For CuAu (P4/mmm), the uniaxial strain along z giving a shortest interatomic distance of 2.764 Å within 0.002 Å is located with PBE calculations in the unnamed plane-wave code. Only -2.5, -2, -1.5, -1, -0.5, 0, +0.5, +1, +1.5, +2.5 and +3 % are supported as settings for new runs.

The first run, at 0 %, gives 2.727 Å.

It is known that stretching a crystal usually moves its atoms apart. With the current value too low, +3 % was therefore chosen next, and 2.764 Å was obtained.

The target of 2.764 Å is thus met within the tolerance, and the search is concluded after two runs.